We look for the share of S replaced by Te at which the lattice parameter a of LaS (rock salt) reaches 6.3811 Å within 0.0300 Å, and answer this with PBEsol calculations in VASP 6.6.1. Calculations are possible at 0, 25, 50, 75 and 100 % and at no intermediate or further settings.

We start at 75 % and obtain 6.2694 Å.

The result falls short of the target, but one run alone does not indicate the direction. A second run at 50 % gives 6.1348 Å.

The last two runs, joined by a straight line, point to about 96 %. At 100 %, the nearest available setting, the result is 6.3888 Å.

This is close enough to the target of 6.3811 Å, which ends the search after three runs.